# Choosing a crystal with a set density from a group of crystals that contain cobalt

The question was which of 10 crystals that contain cobalt would reach a density of 8.73 g/cm³, to within 0.30 g/cm³. To answer it, the density was calculated for one candidate after another with PET-OMat-S, using UPET 0.3.1.

The table below gives the mean atomic mass of every candidate, which was known before the search.

| candidate | mean atomic mass (u) |
|---|---|
| Fe2Co2Au3 (I4mm) | 117.21 |
| Co3Ag3Sn2 (R-3m) | 92.23 |
| FeCoP (Pnma) | 48.58 |
| Al2CoIr (P2_1) | 76.28 |
| FeCo2NiB4 (Amm2) | 34.46 |
| Ti2TaCoSi4 (Pmmm) | 55.99 |
| Fe2CoPt2Ru3 (Pmm2) | 108.00 |
| CoNiRu (P2_1/m) | 72.90 |
| MnFeCoNi6Pd3 (Pm) | 70.09 |
| CoCu2SnTe4 (C2) | 101.89 |

The choice was guided by earlier results for crystals that contain cobalt, in which a higher mean atomic mass was mostly found together with a higher density.

First, Fe2CoPt2Ru3 was calculated, giving a density of 13.58 g/cm³. Since the result was above the target, I moved to a lower mean atomic mass and took Ti2TaCoSi4 (55.99 u). This gave 6.56 g/cm³. The last two results, joined by a straight line, pointed to a mean atomic mass of about 72.07 u. The next candidate was therefore CoNiRu, with 72.90 u, and it gave 10.22 g/cm³. From a straight line through the last two results, the target corresponded to a mean atomic mass of about 66.02 u. Among the candidates left, MnFeCoNi6Pd3 was nearest at 70.09 u. Its result was 9.43 g/cm³. After four runs, the search ended without a match. Based on the results so far and the rule that guided the search, the wanted crystal should have had a mean atomic mass between 55.99 u and 70.09 u, but none of the untried candidates fell in that range. The closest result was that of MnFeCoNi6Pd3, at 9.43 g/cm³.